Take 11 crystals of space group Cm that contain carbon. We look for a bulk modulus of 87.31 GPa, with a tolerance of 7.00 GPa. We calculate one crystal after another with MACE-MPA-0 in MACE. Here is the formation energy of each candidate. We know these from earlier calculations.

| candidate | formation energy (eV/atom) |
|---|---|
| GeSn3C2 | 0.61 |
| HfCrCN | -0.76 |
| Zr2Hf4CN5 | -1.70 |
| TiCrCN | -0.78 |
| MoSi3C4 | 0.01 |
| Si5GeSn2C2 | 0.27 |
| Ta7WSi2C6 | -0.36 |
| ZrTa3WC5 | -0.58 |
| ZrCrCN | -0.68 |
| Hf3Ta5C5 | -0.69 |
| Ta2Nb4C3 | -0.56 |

Earlier results give us a hint for crystals of space group Cm that contain carbon. Those with a higher formation energy mostly have a lower bulk modulus. We let this guide the choice. We start with ZrTa3WC5. The result is 367.30 GPa. Above target. We go to GeSn3C2, with its higher formation energy of 0.61 eV/atom, and get 90.72 GPa. This meets 87.31 GPa within the tolerance. So the search has found its crystal.